# Searching among films with (11-20) faces for a target electron affinity

Which of 11 films with (11-20) faces has an electron affinity of 4.645 eV, within 0.050 eV? To find out, the electron affinity was calculated for one candidate after another with PBE in Quantum ESPRESSO. For each of the candidates, the band gap is known from previous calculations. These values are given below.

```
candidate        crystal structure    film  band gap (eV)
MgAl2N2(11-20)                R-3m   6.1 Å           0.88
ZnSiN2(11-20)                  R3m   7.6 Å           1.22
GaInN2(11-20)                  R3m   8.5 Å           0.59
Zn3Se2S(11-20)                P3m1   8.0 Å           2.01
AlIn4As5(11-20)                R3m   4.3 Å           1.60
BeTe(11-20)               wurtzite  16.0 Å           2.17
NaS(11-20)                P6_3/mmc   4.5 Å           1.77
AlAuO2(11-20)             P6_3/mmc   7.3 Å           0.68
CdSiSbN(11-20)                P3m1   5.9 Å           0.81
AlGaSbP(11-20)                P3m1   8.3 Å           1.19
SnPbO2(11-20)                  R3m   5.7 Å           1.08
```

Among films with (11-20) faces, previous results show that the electron affinity is mostly smaller where the band gap is larger, so the choice was guided by the band gap.

I began with ZnSiN2(11-20), which gives 4.308 eV. The value is below the target, so the next candidate has a smaller band gap. This is MgAl2N2(11-20) (0.88 eV), which gives 3.093 eV. Contrary to the rule of thumb, MgAl2N2(11-20) is further from the target, so other factors besides the band gap must play a part. The search continues. Since the result is too low, I moved to GaInN2(11-20), whose band gap is smaller at 0.59 eV, and this gives 4.638 eV. The result is within the tolerance of the target, which means this is the crystal being looked for. The search took three runs.